# Setting the volume per atom of CsMn2P2 (I4/mmm) through control of biaxial strain in the (110) plane

The aim is to find the biaxial strain in the (110) plane that brings the volume per atom of CsMn2P2 (I4/mmm) to 21.283 Å³ within 0.040 Å³, using PBE calculations performed in VASP. The available runs are restricted to the settings -2.25, -1.5, -0.75 and 0 %.

The search starts at 0 %, where the result is 21.553 Å³. It is known that stretching a crystal usually gives it more volume. With the present value too high, the appropriate next setting is -0.75 %, and it gives 21.279 Å³. This meets the target within the tolerance, and the search is concluded.